Here the question is which of 8 films that contain gallium gives an ionisation energy of 5.42 eV. A deviation of 0.03 eV is allowed. The ionisation energy is calculated candidate by candidate, using r2SCAN+D3(BJ) in VASP 6.6.1. Before these calculations, the structures were relaxed. The method for that step was PBE.

Each candidate's band gap comes from an earlier calculation. The table gathers these values.

| candidate | crystal structure | film | band gap (eV) |
|---|---|---|---|
| Al2Ga3P5(11-20) | R3m | 7.8 Å | 1.61 |
| GaInS3(010) | Cm | 7.6 Å | 2.05 |
| Ga3InN4(10-10) | – | 11 Å, In at the surface | 0.63 |
| AlGaInAs3(11-20) | P3m1 | 8.3 Å | 1.48 |
| Ga3SbAsP(010) | Cm | 4.1 Å | 1.68 |
| AlGa4Sb5(11-20) | R3m | 4.4 Å | 1.24 |
| GaN(10-10) | wurtzite | 11.2 Å | 1.81 |
| Al2GaAs2N(100) | Imm2 | 5.7 Å | 0.91 |

For films that contain gallium, earlier results link two properties. When the band gap is larger, the ionisation energy is mostly higher. The search follows this trend.

The search begins with GaInS3(010). The ionisation energy is 6.53 eV. Too high. The next candidate needs a smaller band gap. That is Al2GaAs2N(100), at 0.91 eV. Its result is 5.42 eV. This crystal meets the target of 5.42 eV. The search is complete.